Goal: the biaxial strain in the (11-20) plane at which Al2GaIn3N6 (P3m1) has a band gap of 0.60 eV, within 0.01 eV. Calculations with PBEsol in VASP 6.6.1. Runs are possible only at -2.4, -1.2, 0, +1.2 and +2.4 %.

First run at 0 %: 0.57 eV. The value is below target. One run does not show which way to go, so +2.4 % is tried next, giving 0.27 eV. Away from the target. Switching to the other side, -1.2 % gives 0.60 eV. This is within tolerance, and the search ends after three runs.